**Picking a crystal by its lattice parameter a: a look at crystals with the cubic perovskite structure that contain oxygen**

Among 11 crystals with the cubic perovskite structure that contain oxygen, we calculate the lattice parameter a of one candidate at a time with PBEsol in the unnamed code, looking for one within 0.02 Å of 3.81 Å.

Each candidate's mean atomic mass is known in advance, as the table shows:

| candidate | mean atomic mass (u) |
|---|---|
| VAlO3 | 25 |
| SrSnO3 | 51 |
| LaCrO3 | 48 |
| CaSbO3 | 42 |
| LaAlO3 | 43 |
| SrNbO3 | 46 |
| CsTaO3 | 72 |
| BaNbO3 | 56 |
| TiGeO3 | 34 |
| CaGeO3 | 32 |
| BaZrO3 | 55 |

The choice is guided by a pattern seen earlier in crystals with the cubic perovskite structure that contain oxygen. Those whose mean atomic mass is higher mostly have a larger lattice parameter a.

The first candidate is SrSnO3, with a lattice parameter a of 4.06 Å.

The result is above the target, so we turn to a crystal with a lower mean atomic mass, namely TiGeO3 (34 u), which gives 3.84 Å.

On a straight line through the last two results, the target falls at a mean atomic mass of about 32 u. So we try CaGeO3, the closest one left at 32 u, and get 3.74 Å.

Here the search runs out of options. The results and the rule behind the search agree that the mean atomic mass should lie between 32 u and 34 u, and no candidate we have not yet tried comes within those bounds. For comparison, TiGeO3 got closest, at 3.84 Å.